At which strain along [001] under uniaxial stress does the band gap of SnS (Cmcm) reach 0.50 eV? A deviation of 0.02 eV is allowed. The runs use HSE06@PBE in GPAW. The geometries were not relaxed in this step. They had been relaxed with rev-vdW-DF2 before. The settings at which a calculation may be performed are restricted to -1.2, 0, +1.2 and +2.4 %.

Start at 0 %. The result is 0.66 eV. Too high so far. One point cannot show the trend. The next run is at +2.4 %, and it gives 0.82 eV. The value moved away from the target. The direction must change. A run at -1.2 % gives 0.51 eV. The target is 0.50 eV, and this is within the tolerance. We stop here.